This section searches 12 crystals of space group R32 for a formation energy of -1.3488 eV/atom, within 0.1000 eV/atom. Calculations are done individually with VASP, using r2SCAN. The table below gives the mean atomic mass for each candidate.

<table>
<tr><th>candidate</th><th>mean atomic mass (u)</th></tr>
<tr><td>RbBe2BO3F2</td><td>22</td></tr>
<tr><td>ZnSiO3</td><td>28</td></tr>
<tr><td>Au5Sn</td><td>184</td></tr>
<tr><td>V3Cr3Si2</td><td>46</td></tr>
<tr><td>Mg5In</td><td>39</td></tr>
<tr><td>CaAl2SnO6</td><td>31</td></tr>
<tr><td>TaNb2N3</td><td>68</td></tr>
<tr><td>Cu5Sn</td><td>73</td></tr>
<tr><td>Ag5Sn</td><td>110</td></tr>
<tr><td>YSc2TiO6</td><td>32</td></tr>
<tr><td>TaV2N3</td><td>54</td></tr>
<tr><td>Co5Mo3</td><td>73</td></tr>
</table>

Among crystals of space group R32, a higher mean atomic mass has mostly been found together with a higher formation energy in earlier results. This trend is used to select candidates.

First run: CaAl2SnO6, with a formation energy of -2.7847 eV/atom. Below target. Next is Cu5Sn, with a higher mean atomic mass (73 u). Result: 0.0451 eV/atom. Fitting a straight line to the last two points, the target corresponds to a mean atomic mass near 52 u. TaV2N3, at 54 u, is the nearest candidate left and yields -1.3527 eV/atom. The crystal therefore matches the target, and no further candidates are needed.